## Search for a specified density in crystals of space group R-3m

Which of 16 crystals of space group R-3m has a density of 1.409 g/cm³, within 0.300 g/cm³? We answer this by calculating the density of one candidate after another with optB88-vdW in VASP. The mean atomic mass of each candidate is already known and is listed below.

```
candidate  mean atomic mass (u)
Sb2TeSe2                  105.8
FeCoSi4                    37.9
ScGaP2                     44.2
AlSiSe                     44.7
ZrVC2                      41.5
GaIr                      131.0
Sb2Te3                    125.3
YGaN2                      46.7
ZrHfC2                     73.4
Hf2PC                     100.0
Zn2N                       48.3
Li3Al2                     15.0
TaNbC2                     74.5
NaLuS2                     65.5
NiCu                       61.1
Si3Ge2                     45.9
```

The choice of candidates follows a trend from earlier results for crystals of space group R-3m: a higher mean atomic mass mostly comes with a higher density.

For Hf2PC, the first candidate, the density comes out as 10.936 g/cm³. The value is too high. We therefore turn to Li3Al2, whose mean atomic mass is lower at 15.0 u, and obtain 1.531 g/cm³. It is the crystal that was looked for, and the search ends here.